**Adjusting biaxial strain in the (110) plane to reach a target strain normal to the plane in GaInTe2 (I4/mcm)**

This search looks for the biaxial strain in the (110) plane that brings the strain normal to the plane of GaInTe2 (I4/mcm) to −1.304 % within 0.200 %. All runs use PET-MAD-S 1.6 in UPET. Runs are possible only at the following settings: -2, -1, +1 and +2 %.

The first run, at +1 %, gives −0.715 %. Our value at this stage is too high, and a crystal that is stretched in a plane usually gets thinner across it. The next setting is therefore +2 %, with a result of −1.360 %. Here the result falls within the tolerance around the target −1.304 %, and the search ends. By interpolation, the value would be exactly −1.304 % at about +1.91 %.